## Setting the formation energy of CsPbBr3 (Pnma) by share of Br replaced by I

The goal is the share of Br replaced by I at which CsPbBr3 (Pnma) has a formation energy of -1.335 eV/atom, to within 0.010 eV/atom. Each run uses HSE06 in VASP. The choice of setting is limited to 0, 33.3, 50, 75 and 100 %.

Start at 0 %. This gives -1.465 eV/atom.

The result is too low, and the first run sat at the edge of the range. So only one direction is left. Running 50 % gives -1.331 eV/atom. That is within the tolerance, so no further run is needed. Total: two runs.